A crystal with a set shear modulus, chosen from crystals of space group Cm that contain nitrogen

Among 8 crystals of space group Cm that contain nitrogen, the aim is to find a crystal with a shear modulus of 47.2 GPa, within 2.0 GPa. The calculations use PET-MAD-S 1.6 in UPET and treat one candidate at a time. Earlier calculations give the following formation energy for each of the candidates.

| candidate | formation energy (eV/atom) |
|---|---|
| Y2ScAlGaN5 | -1.431 |
| YGa2N3 | -0.879 |
| Al3Ga2InP2N4 | -0.597 |
| ScGaIn4N6 | -0.490 |
| Sc3Al2InN6 | -1.499 |
| Ga5AsN4 | -0.441 |
| HfTaW2N4 | -0.940 |
| AlInSbN | -0.261 |

Since earlier results for crystals of space group Cm that contain nitrogen show that those with a higher formation energy mostly have a lower shear modulus, the formation energy of each candidate offered a guide to where its shear modulus would lie.

1. The search starts with HfTaW2N4, which gives a shear modulus of 189.1 GPa.
2. With the value too high, a candidate with a higher formation energy follows. AlInSbN, whose formation energy is -0.261 eV/atom, gives 24.7 GPa.
3. A straight line through the last two results puts the target at a formation energy of about -0.354 eV/atom. Of the candidates left, Ga5AsN4 comes nearest (-0.441 eV/atom), and it gives 85.7 GPa.

The search stops without a match. Based on the values obtained so far, a suitable crystal would need a formation energy from -0.441 eV/atom to -0.261 eV/atom, and no remaining candidate has one in that range. Of the crystals computed, AlInSbN came nearest, with 24.7 GPa.